At which pressure does the volume per atom of Sn3PbTe4 (Pm-3m) come to 31.1 Å³, within 0.2 Å³? Calculations with MS1 in VASP 6.6.1 answer the question. For this question, the data set offers runs at 0, 1.5, 3 and 6 GPa and nowhere else.

The search begins at 0 GPa, which gives 32.1 Å³. The value so far is too high. Since pressure lowers the volume per atom, the search moves to 1.5 GPa, which gives 31.1 Å³. That matches the target of 31.1 Å³ within the tolerance, and the search ends after two runs.